The task is to find, among 10 crystals of three elements, a crystal with a transverse speed of sound of 2.256 km/s within 0.100 km/s. We calculate one candidate after another with PET-MAD-S 1.6+D3(BJ), using UPET. The following table shows the volume per atom of the candidates, which earlier calculations provide.

```
candidate  structure  volume per atom (Å³)
AlGa2P3         P3m1                20.074
Ca4CBr4       I4/mmm                24.336
Al5Sb2P3         R3m                23.506
GaAlN2          P3m1                10.798
In2SbP         P-4m2                29.585
Ca4CI4        I4/mmm                28.829
Na2LiF3         Immm                10.647
Al5AsN4          I-4                12.200
KSbS2           R-3m                25.776
NaBiS2          Cmmm                23.323
```

To choose the next candidate, I rely on earlier results for crystals of three elements: those with a larger volume per atom mostly have a lower transverse speed of sound. For the first candidate, In2SbP, we obtain 2.120 km/s. This is below the target, so we pick a crystal with a smaller volume per atom next: Ca4CI4, with a volume per atom of 28.829 Å³. It gives 2.291 km/s. The result falls within the tolerance, so this is the crystal the search is after.